This search aims to find which of 12 crystals of space group Pnma reaches a band gap on the k-point mesh of 5.63 eV, to within 0.10 eV. The calculations use PBE+U in VASP, one crystal after another. Zero stands for any gap under 0.1 eV. Each candidate comes with a known mean atomic mass, collected in the table below.

| candidate | mean atomic mass (u) |
|---|---|
| VTl2O3 | 84.62 |
| CoTeO3 | 46.91 |
| VNiAgO4 | 40.21 |
| EuTcGe | 107.20 |
| EuGaPt | 138.92 |
| EuIBr | 119.59 |
| NaNiF3 | 27.74 |
| Cs2Co2O3 | 61.67 |
| EuMnSe2 | 91.21 |
| Rb2Fe2O3 | 47.23 |
| SrMnInO4 | 45.91 |
| SrCoGeO4 | 40.45 |

Among crystals of space group Pnma, the mean atomic mass and the band gap on the k-point mesh tend to move in opposite directions in earlier results, so a higher mean atomic mass points to a smaller band gap on the k-point mesh. This helps decide where to look.

The first candidate is EuIBr, and its band gap on the k-point mesh comes out at 2.91 eV. The result falls short, which calls for a crystal with a lower mean atomic mass. The choice falls on Rb2Fe2O3, at 47.23 u, and the calculation gives 2.13 eV. The result for Rb2Fe2O3 moved away from the target, against the rule of thumb, so the mean atomic mass is evidently not all that counts. The search goes on. Since the value is below the target, the search moves to a crystal with a lower mean atomic mass, namely NaNiF3 (27.74 u), which gives 5.60 eV. This is within the tolerance of the target value, so this crystal is the answer.